**Screening of films with (001) faces with respect to electron affinity**

The aim was to find which of 12 films with (001) faces has an electron affinity of 3.57 eV to within 0.10 eV. Candidates were calculated one after another with GPAW at the PBEsol level. The band gap of each candidate, as known from earlier calculations, is listed in the following table.

```
candidate	crystal structure	film	band gap (eV)
Mg2ZnO3(001)	I4/mmm	12.7 Å	2.2
NaH(001)	rock salt	14.3 Å	3.2
SnF2(001)	P4_12_12	6.2 Å	2.9
LiBr(001)	rock salt	8.3 Å	4.9
Li4PH(001)	I4_1/a	15.1 Å	1.2
ZrHfO4(001)	P2_1	10.5 Å	2.3
MgO(001)	rock salt	6.3 Å	3.5
LiCl(001)	rock salt	7.6 Å	5.8
PdPtSe2S2(001)	P2_1/c	5.6 Å	0.7
Al4SiO8(001)	C2/m	7.4 Å	2.4
SiGeN2O(001)	P2_1	14.4 Å	2.8
CsReN2F2(001)	C2/c	12.2 Å	1.6
```

For films with (001) faces, earlier results indicate that the electron affinity is mostly smaller when the band gap is larger. This relation was applied in selecting the candidates.

The first candidate was LiCl(001), for which an electron affinity of 1.20 eV was obtained. The value being below the target, the next candidate was SnF2(001), which has a smaller band gap (2.9 eV). It gave 2.96 eV. According to a linear estimate, the target corresponded to a band gap of about 1.9 eV. The next candidate was CsReN2F2(001) (1.6 eV), which gave 3.51 eV. This crystal matches the target of 3.57 eV within the tolerance and was accordingly taken as the result of the search.